Among 9 crystals of space group Cmmm, which one reaches a Young's modulus of 76.76 GPa within 5.00 GPa? MACE-MPA-0 calculations in MACE test one candidate at a time.

From earlier calculations, the candidates have the following values of volume per atom:

```
candidate,volume per atom (Å³)
TaRu3O8,11.22
TaAlCu,14.96
Zr6CN5,12.34
LaGaInNi,22.20
Ir3WO8,11.40
Fe5Pt2Os,13.25
HfTiS4,21.10
ScNbO4,12.30
Al4CoIr,15.99
```

The search is guided by a trend seen in earlier results for crystals of space group Cmmm: where the volume per atom is larger, the Young's modulus is mostly lower.

The first candidate is ScNbO4, with a Young's modulus of 210.94 GPa. The result is too high. A crystal with a larger volume per atom follows, HfTiS4 at 21.10 Å³, and gives 77.57 GPa. This crystal meets the target of 76.76 GPa within the tolerance and is the one that was looked for.